### Finding the pressure at which K2S (antifluorite) reaches a wanted volume per atom

Using UPET with PET-MAD-S 1.6, we search for the pressure at which the volume per atom of K2S (antifluorite) equals 27.58 Å³, allowing 0.30 Å³. Runs can be performed at 0, 1.5, 3 and 6 GPa, but not at any intermediate setting.

A first run at 3 GPa gives 29.95 Å³. So far the value is too high. We know that pressure lowers the volume per atom, so the search continues with 6 GPa and obtains 27.69 Å³. This is within the tolerance, so the search ends here after two runs.